## Locating the biaxial strain in the (001) plane at which Li2TaNbO6 (I4mm) reaches a set volume per atom

Target: a volume per atom of 12.882 Å³ for Li2TaNbO6 (I4mm), give or take 0.020 Å³. The setting to find is the biaxial strain in the (001) plane. Calculations are done with PET-OMat-S+D3(BJ) in UPET. The available settings are -0.75, 0, +0.75 and +1.5 %. There are no runs at any other setting.

We start at 0 %. That gives 12.667 Å³. Current value: too low. The physics says that stretching a crystal usually gives it more volume, so the next setting is +0.75 %, and it yields 12.774 Å³.

A linear estimate from the last two runs gives about +1.51 %. The closest available setting is +1.5 %, and it gives 12.880 Å³. This lies within the tolerance of the target, and the search is done.